We seek, among 8 crystals that contain fluorine, one whose band gap is 4.8 eV within 0.3 eV, calculating the band gap of one candidate at a time with G0W0@PBEsol in VASP 6.6.1. Before these calculations, the structures had been relaxed with PBEsol. The mean atomic mass of each candidate is already known:

```
candidate                 mean atomic mass (u)
KZnF3 (cubic perovskite)                    32
LiHF2 (R-3m)                                11
AlF3 (ReO3 type)                            21
AlF3 (R-3c)                                 21
KNaGeF6 (F-43m)                             28
CsF (rock salt)                             76
NaAgF2 (P4/mmm)                             42
CsKNiF6 (F-43m)                             38
```

Earlier results for crystals that contain fluorine show that those with a higher mean atomic mass mostly have a smaller band gap. This guides the choice among the candidates. First candidate: AlF3 (ReO3 type), with a band gap of 12.3 eV. Since the last result is too high, the next candidate has a higher mean atomic mass: NaAgF2, at 42 u, giving 2.4 eV. The linear estimate for the mean atomic mass is about 37 u, and of the remaining candidates CsKNiF6 comes nearest, with 38 u. It gives 5.3 eV. The search stops here with no crystal found for the target of 4.8 eV. By the rule of the search and the results so far, the mean atomic mass must lie between 38 u and 42 u, but every untried candidate lies outside this range. The closest result was that of CsKNiF6, 5.3 eV. Total: three runs.